Finding the biaxial strain in the plane normal to [111] that gives AlRu (CsCl type) a set volume per atom

We look for the biaxial strain in the plane normal to [111] that brings the volume per atom of AlRu (CsCl type) to 13.20 Å³, to within 0.02 Å³, with PBE calculations run in the unnamed plane-wave code. No setting other than -2.5, -2.08, -1.67, -1.25, -0.83, -0.42, 0, +0.42, +0.83, +1.25 and +1.67 % can be run.

A first calculation at -2.5 % yields 13.14 Å³. The current result is too low. Because stretching a crystal usually gives it more volume, the step goes to -0.83 %. It gives 13.42 Å³.

From a straight line through the last two points, the target lies at about -2.14 %. At -2.08 %, the nearest available setting, the run gives 13.20 Å³. That meets the target 13.20 Å³ within the tolerance. Search complete after three runs.